## Dependence of the mean nearest-neighbour distance of GaSb (zinc blende) on biaxial strain in the (110) plane

Calculations with PBEsol in Quantum ESPRESSO are used to locate the biaxial strain in the (110) plane at which the mean nearest-neighbour distance of GaSb (zinc blende) equals 2.6475 Å to within 0.0020 Å. Runs are available only at -1, 0, +1 and +2 %.

The first run, at +1 %, gives 2.6534 Å. The result so far is too high. Since stretching a crystal usually moves its atoms apart, the next run uses 0 %, which gives 2.6462 Å. The result matches the target of 2.6475 Å within the tolerance, so the search stops after two runs. Between the runs, the interpolated setting for exactly 2.6475 Å is about +0.18 %.